# Finding the biaxial strain in the (0001) plane that gives NbVCN (R3m) a chosen Fermi velocity

At which biaxial strain in the (0001) plane does the Fermi velocity of NbVCN (R3m) equal 4.75 ×10⁵ m/s, within 0.01 ×10⁵ m/s? Calculations with PBE+D2 in Quantum ESPRESSO 7.5 settle it. The crystal structures were relaxed beforehand with r2SCAN. Settings are fixed in advance. They are -2.4, -1.6, -0.8 and 0 %, and runs are possible at these only.

First run: at 0 %, the value is 4.50 ×10⁵ m/s.
No setting lies past the one used first. That first value was too low. The search can therefore move in one direction only. It moves to -1.6 %, which gives 4.68 ×10⁵ m/s.
A linear estimate from the last two runs points to about -2.22 %. The closest setting that can be used is -2.4 %. The result there is 4.75 ×10⁵ m/s.
The result meets the target of 4.75 ×10⁵ m/s within the tolerance. The search stops after three runs.